This section seeks the share of Ag replaced by Au that brings the volume per atom of Na2Ag2TeSe (P4mm) to 22.81 Å³, within 0.01 Å³. The calculations are done with PBEsol in the unnamed code. Within this work, runs are possible at 0, 25, 50, 75 and 100 % and at no other settings.

First, 50 % is tried, giving 22.89 Å³. One run does not reveal in which direction a lower value lies, so a second run is made at 25 %. The result is 22.93 Å³.

Since the last step moved away from the target, the search turns to 75 % on the other side, giving 22.81 Å³. Since this result is close enough to the target of 22.81 Å³, the search ends.